## Choice of biaxial strain in its plane for a target minimum direct gap of GeS2 (single layer)

For GeS2 (single layer), the biaxial strain in its plane giving a minimum direct gap of 2.73 eV (within 0.01 eV) is determined by HSE06 calculations in VASP. Before the calculations, each structure was relaxed with PBE. The available settings are limited to -0.8, 0, +0.8 and +1.6 %.

The first run, at +1.6 %, gives 2.67 eV.

With the value of the first run too low at the extreme setting, the search can proceed in one direction only. It continues with +0.8 %, giving 2.73 eV. This lies within the tolerance, and the search is complete.